# Screening crystals of four elements by effective hole mass

Goal: an effective hole mass of 2.018 mₑ, to within 0.090 mₑ. The candidates are 12 crystals of four elements. optB88-vdW calculations in SIESTA are run for one at a time.

Below is the band gap of each candidate, taken from earlier calculations.

| candidate | band gap (eV) |
|---|---|
| MnCdSeS (Cm) | 0.52 |
| NaMn2InSe4 (I-42m) | 1.41 |
| Ga3InSe2S2 (P3m1) | 0.66 |
| Pb2SeSO6 (Pm) | 2.79 |
| BaSc2B2O7 (R32) | 4.12 |
| LiInH2F2 (R3m) | 2.05 |
| Zn4CdSe2S3 (R3m) | 1.31 |
| Zr2TiSiO8 (C2/m) | 1.46 |
| AlGaInP3 (P3m1) | 0.77 |
| GaBiTeSe2 (Cm) | 0.37 |
| Rb2Pt3Se2S2 (Cmmm) | 0.99 |
| Li2TaVO6 (R3) | 2.40 |

For crystals of four elements, earlier results help. When the band gap is larger, the effective hole mass is mostly larger as well. The choice follows this trend.

We start with Ga3InSe2S2. The result is 0.222 mₑ. This falls short. A larger band gap should help, so Pb2SeSO6 is tried. Its band gap is 2.79 eV, its result 2.415 mₑ. A straight line through the last two results puts the target at a band gap of about 2.40 eV. Of those left, Li2TaVO6 comes nearest, at 2.40 eV. It gives 2.063 mₑ. Close enough. This is the crystal with a result near 2.018 mₑ, and no more candidates are needed.